Among 9 crystals of three elements, one with a maximum zone-centre phonon frequency without LO shift of 186.76 cm⁻¹ (tolerance 20.00 cm⁻¹) is sought. Each candidate is calculated in turn at the PBEsol level in VASP.

Values of volume per atom for each candidate, from earlier calculations, are listed below.

```
candidate     structure  volume per atom (Å³)
ZnNiSn2           P-3m1                  18.7
NbCoSi     half-Heusler                  14.4
V2ZnO6             C2/m                  10.9
ZrTi2N3           P-3m1                  10.1
Ca2ZnAg            Amm2                  25.7
Pb2TeS             R-3m                  29.3
Ti3AlB            Pm-3m                  15.2
NiIr2Ru            P3m1                  13.1
Li5SbO5            C2/m                   9.7
```

Earlier results show that maximum zone-centre phonon frequencies without LO shift of crystals of three elements mostly fall as their volumes per atom rise. The choice of candidates follows this. First run: NiIr2Ru, with a maximum zone-centre phonon frequency without LO shift of 267.32 cm⁻¹. Too high. Moving to a larger volume per atom, the next run is Ti3AlB (volume per atom 15.2 Å³), with a result of 721.62 cm⁻¹. For Ti3AlB, the value shifted in the wrong direction. The volume per atom therefore does not determine the result alone, and further candidates are needed. Since the value is above the target, Ca2ZnAg is chosen next for its larger volume per atom of 25.7 Å³. It yields 177.81 cm⁻¹. With this result the target of 186.76 cm⁻¹ is met. This is the crystal sought.